Searching crystals that contain zinc for a chosen maximum zone-centre phonon frequency without LO shift

The task is to find, among 10 crystals that contain zinc, a crystal whose maximum zone-centre phonon frequency without LO shift is 283.15 cm⁻¹, to within 20.00 cm⁻¹. Each candidate is calculated in turn with PBE in VASP 6.6.1. Earlier calculations already give the volume per atom of each candidate, as listed in the table below.

| candidate | volume per atom (Å³) |
|---|---|
| Zn2Pb2TeSe3 (Fmm2) | 32.59 |
| Zn3CdSe2S2 (P3m1) | 23.28 |
| TiZnIr2 (Heusler) | 14.38 |
| Zn2Hg2TeSe3 (Fmm2) | 28.45 |
| MgZn3O4 (P3m1) | 12.35 |
| CaZn2HgS4 (P3m1) | 24.35 |
| MgSc4ZnO8 (F-43m) | 12.25 |
| ZnAl6SnN8 (Pm) | 11.40 |
| ZnSiSe3 (R3c) | 21.00 |
| ZnCd3SeS3 (R3m) | 25.37 |

Since earlier results for crystals that contain zinc show that a larger volume per atom mostly goes with a lower maximum zone-centre phonon frequency without LO shift, we can use the volume per atom to guide the choice.

First we calculate Zn3CdSe2S2 and obtain 305.79 cm⁻¹.

This is too high, so a crystal with a larger volume per atom comes next: CaZn2HgS4, with 24.35 Å³. It gives 345.22 cm⁻¹.

Here the result for CaZn2HgS4 went the wrong way, against what the rule of thumb suggests. The volume per atom is therefore not all that counts. We continue with the search. Since the value lies above the target, we choose ZnCd3SeS3, a crystal with a larger volume per atom (25.37 Å³). It returns 270.94 cm⁻¹.

That is close enough to 283.15 cm⁻¹, and the search ends with this crystal.